# Finding the share of W replaced by Zr at which WMo2 (CdI2 type) reaches a target lattice parameter a

This search varies the share of W replaced by Zr for WMo2 (CdI2 type) until its lattice parameter a comes within 0.0010 Å of 4.4950 Å. Each run uses PET-OMat-S in UPET 0.3.1. Runs are possible only at 0, 11.11, 16.67 and 25 %.

The first try uses 16.67 % and yields 4.5015 Å. The value lies above the target, and a single point gives no direction. We therefore try 11.11 % and get 4.4951 Å. With this result inside the tolerance, the search ends. It takes two runs in all.